To identify which of 10 crystals of space group R-3c reaches a band gap of 3.763 eV within 0.100 eV, the band gap is calculated candidate by candidate with HSE06@PBE as implemented in GPAW. The crystal structures had previously been relaxed with PBEsol.

Known values of the mean atomic mass for the candidates are collected in the following table.

| candidate | mean atomic mass (u) |
|---|---|
| AlH3 | 7.50 |
| Cs6Cl4O | 86.84 |
| InF3 | 42.95 |
| Ca4PtO6 | 41.04 |
| CdCO3 | 34.48 |
| Ca4PdSe6 | 67.32 |
| TaAgO3 | 67.36 |
| AlBO3 | 17.16 |
| Sr4PtO6 | 58.32 |
| Ba4PtO6 | 76.40 |

The choice of candidates was guided by earlier results for crystals of space group R-3c, according to which those with a higher mean atomic mass mostly show a smaller band gap.

The first candidate is Ca4PtO6, for which a band gap of 4.170 eV is obtained. The result lies above the target. Accordingly, InF3, whose mean atomic mass of 42.95 u is higher, is calculated next and gives 6.353 eV. The value for InF3 does not follow the rule of thumb and lies further from the target. Other factors besides the mean atomic mass must therefore play a role, and the search goes on. To lower the result, a crystal with a higher mean atomic mass is selected: Ba4PtO6 (76.40 u). Its calculation yields 3.387 eV. Linear estimation based on the previous two results points to a mean atomic mass of about 72.16 u. Accordingly, TaAgO3, with 67.36 u, is calculated next, giving 3.756 eV. This crystal is therefore the one that was sought, and the search was concluded after four runs.